The aim is to find, among 12 crystals of two elements, a crystal whose density is 9.51 g/cm³ to within 0.20 g/cm³. The density was computed with r2SCAN+D4 in the unnamed code, one candidate at a time. Before the search, the mean atomic mass of each candidate was already available. It is listed below.

| candidate | mean atomic mass (u) |
|---|---|
| LiH (rock salt) | 4.0 |
| GaN (WC type) | 41.9 |
| AlP (wurtzite) | 29.0 |
| In2O3 (C2/m) | 55.5 |
| LaHg (CsCl type) | 169.8 |
| CuBr (zinc blende) | 71.7 |
| CdS (zinc blende) | 72.2 |
| MgTe (R3m) | 76.0 |
| CdF2 (fluorite) | 50.1 |
| Bi2Se3 (R-3m) | 131.0 |
| Ag2S (P4_32_12) | 82.6 |
| InSb (zinc blende) | 118.3 |

Earlier results for crystals of two elements show that those with a higher mean atomic mass mostly have a higher density. We use this to guide the choice of candidates.

A first calculation for In2O3 gives 7.58 g/cm³.

The value lies below the target. A crystal with a higher mean atomic mass is therefore next: Ag2S, whose mean atomic mass is 82.6 u. It gives 6.93 g/cm³.

The result for Ag2S moved away from the target, against the rule of thumb, so the mean atomic mass is not all that matters here. The search continues nonetheless. Since the result is too low, we moved to a higher mean atomic mass and calculated Bi2Se3 (131.0 u), obtaining 7.42 g/cm³.

The result falls short of the target, which points to a crystal with a higher mean atomic mass. For LaHg, with 169.8 u, the value is 9.60 g/cm³.

The search is complete: this is the crystal being looked for.